What share of Al replaced by Sc gives AlN (P4_2/mnm) the maximum zone-centre vibration frequency we are after

The question is simple: for which share of Al replaced by Sc does the maximum zone-centre vibration frequency of AlN (P4_2/mnm) come to 842.7 cm⁻¹, within a margin of 6.0 cm⁻¹? Calculations with HSE06 in the unnamed plane-wave code supply the answer. Only certain settings are open to the calculations here, namely 0, 25, 50, 75 and 100 %.

We begin at 100 %, which yields 681.7 cm⁻¹. The search began at an extreme setting, and the result came out too low. That leaves settings on one side only. Trying 50 % next gives 799.8 cm⁻¹. A straight line through the last two runs reaches the target at about 32 %. The nearest available setting is 25 %, which gives 824.5 cm⁻¹. Drawing a straight line through the two most recent results puts the target near 7 %. We run at 0 %, the closest setting on offer, and get 839.2 cm⁻¹. This falls within the tolerance of the target, and the search ends after four runs.